Among 13 point defects in crystals that contain magnesium, we look for one whose substitution energy is 4.473 eV, to within 0.200 eV. Each candidate is calculated in turn with r2SCAN, using the unnamed plane-wave code. The table below lists the distance to the site's neighbours of each candidate, as known from earlier calculations.

```
candidate   crystal structure                                                               defect  mean distance to neighbours (Å)
Mg2Zn3O5                  R3m                                           As-doped, cell of 40 atoms                            2.291
KMgP                     Cmme  Ca-doped, −4.5% biaxial strain in the (110) plane, cell of 24 atoms                            3.431
MgHgTeSe                  R3m                                           Sb-doped, cell of 28 atoms                            2.743
Mg2InCuS4               I-42m                                           Bi-doped, cell of 32 atoms                            2.738
MgGaInO4                  R3m                                           Pb-doped, cell of 28 atoms                            2.325
Mg2ZnCdSe4              I-42m                                            I-doped, cell of 32 atoms                            2.947
Mg4Pd3                    R-3                                           Li-doped, cell of 28 atoms                            2.992
Mg6AlSn                 P-6m2                                           Cd-doped, cell of 24 atoms                            3.113
Mg2ZnCdO4              P4/mmm                                            N-doped, cell of 32 atoms                            2.174
MgZn3Hg2S6                 Cm                                           Ga-doped, cell of 24 atoms                            2.316
Mg2CdSeS2              Cmc2_1                                           Au-doped, cell of 36 atoms                            2.575
Mg2InPN4               Pmn2_1                                           Ge-doped, cell of 64 atoms                            1.892
MgInAg2F7                Imma                                           Tl-doped, cell of 44 atoms                            2.175
```

In earlier results for point defects in crystals that contain magnesium, the crystals whose distance to the site's neighbours is larger mostly have a substitution energy that is lower. This trend guides the choice.

For As-doped Mg2Zn3O5, the first candidate, the calculation gives a substitution energy of 5.512 eV. To bring the value down, we move to a larger distance to the site's neighbours and take Au-doped Mg2CdSeS2, at 2.575 Å. The calculation gives 4.353 eV. Its result lies within the tolerance of the target, so this is the crystal sought, found after two runs.